What share of Te replaced by Se gives BiSbTe3 (single layer) the wanted ionisation energy

Aim of these runs: find the share of Te replaced by Se at which the ionisation energy of BiSbTe3 (single layer) comes to 5.63 eV within 0.02 eV. Method: HSE06, program: VASP 6.6.1. The structures were relaxed beforehand with PBE, not with the method used here. Runs are possible at 0, 50, 83.3 and 100 % only, so I have to work with those points.

I start at 0 %, which gives 5.55 eV.

Result of the first run too low, and that run used the extreme setting at its end of the range. So I can only move one way. 83.3 % gives 6.00 eV.

The results at 0 % and 83.3 % bracket the target. I try 50 %, in between, and get 5.63 eV.

That is within the tolerance, so I stop here after three runs.